The task is to find the strain along [0001] under uniaxial stress at which Ni2Ge (P6_3/mmc) has a density of 9.030 g/cm³. A deviation of 0.008 g/cm³ is allowed. Each run is a calculation with PBEsol, done in GPAW. The allowed settings are 0, +1, +2 and +3 %. We cannot run a calculation at any other setting.

The first setting is +2 %. The value there is 9.085 g/cm³. The value so far is too high. We know that stretching a crystal usually lowers its density. So the next setting is +3 %, on the side this points to. It gives 9.035 g/cm³. The run at +3 % gives 9.035 g/cm³, within the tolerance. The answer is +3 %, found after two runs.